At which biaxial strain in the (001) plane does MgSc6CdC2 (Fm-3m) reach a volume per atom of 19.5 Å³, within 0.1 Å³? We answer that by running PBEsol calculations in VASP 6.6.1. We can only run it at -1.5, 0, +1.5 and +3 %, so those are the settings to pick from.

We start at 0 % and get 18.8 Å³. We know that stretching a crystal usually gives it more volume. With the current value too low, the sensible next step is +3 %, and that gives 19.4 Å³. This is close enough to 19.5 Å³, within the tolerance, so the search is done after two runs.